# Matching a target transverse speed of sound among crystals that contain titanium

Which of 10 crystals that contain titanium has a transverse speed of sound of 3.88 km/s, within 0.10 km/s? The transverse speed of sound is calculated for one candidate at a time with SevenNet-l3i5 in SevenNet 0.13.0. Earlier calculations provide the mean nearest-neighbour distance of every candidate. The table shows them.

```json
[
  {"candidate": "TiV3Mn4B4 (Amm2)", "mean nearest-neighbour distance (Å)": 2.1531},
  {"candidate": "TiTaNbC3 (Imm2)", "mean nearest-neighbour distance (Å)": 2.2089},
  {"candidate": "Hf2TiNbO8 (Cm)", "mean nearest-neighbour distance (Å)": 2.0288},
  {"candidate": "BaSrTiSnO6 (I-4)", "mean nearest-neighbour distance (Å)": 2.1544},
  {"candidate": "Zr3HfTi2N6 (P-3m1)", "mean nearest-neighbour distance (Å)": 2.2165},
  {"candidate": "TiTaC2 (P4/mmm)", "mean nearest-neighbour distance (Å)": 2.1981},
  {"candidate": "Ti2Al3 (R-3m)", "mean nearest-neighbour distance (Å)": 2.7895},
  {"candidate": "SrTiGaIr (F-43m)", "mean nearest-neighbour distance (Å)": 2.8470},
  {"candidate": "Ti2MnRu (P4/mmm)", "mean nearest-neighbour distance (Å)": 2.6352},
  {"candidate": "TiTa3NbC5 (R3m)", "mean nearest-neighbour distance (Å)": 2.2206}
]
```

The candidates are crystals that contain titanium. In earlier results for such crystals, a larger mean nearest-neighbour distance mostly went with a lower transverse speed of sound. This rule guides the search. Ti2MnRu goes first and gives 2.07 km/s. This is below the target. A candidate with a smaller mean nearest-neighbour distance is needed, and TiV3Mn4B4 (2.1531 Å) is chosen. It gives 4.27 km/s. A linear estimate from the last two results gives a mean nearest-neighbour distance of about 2.2386 Å. The nearest remaining candidate is TiTa3NbC5, with 2.2206 Å. Its result is 3.82 km/s. This crystal meets the target of 3.88 km/s. The search stops here.